The aim is to determine at which share of Sr replaced by Ba the longitudinal speed of sound of SrHg (CsCl type) reaches 2.67 km/s, within 0.01 km/s. This is addressed with calculations at the PBEsol level in Quantum ESPRESSO. Calculations are available only at 0, 33.3, 66.7 and 100 %.

At 100 %, the starting point, the calculation gives 2.48 km/s. A value that is too low at the very edge of the range leaves only one direction open. Accordingly, 33.3 % is tried next, with a result of 2.58 km/s.

The last step moved the value in the right direction but not far enough. The next run is at 0 %, further along, and gives 2.67 km/s. The result meets the target of 2.67 km/s within the tolerance, so the search stops after three runs.